A target volume per atom of 10.995 Å³, with a tolerance of 0.020 Å³, is set for TiO2 (I4_1/amd). The required pressure is located by calculations with PBEsol in VASP. No settings other than 0, 2, 4 and 6 GPa can be used for runs.

The initial calculation is performed at 0 GPa and yields 11.347 Å³. The value obtained so far is too high. Since pressure lowers the volume per atom, 2 GPa was run next, and 11.223 Å³ was obtained. By linear estimate, the target should be reached at about 5.7 GPa. The next run is therefore made at 6 GPa, which gives 10.986 Å³. This lies within the tolerance of the target, and the search is stopped here.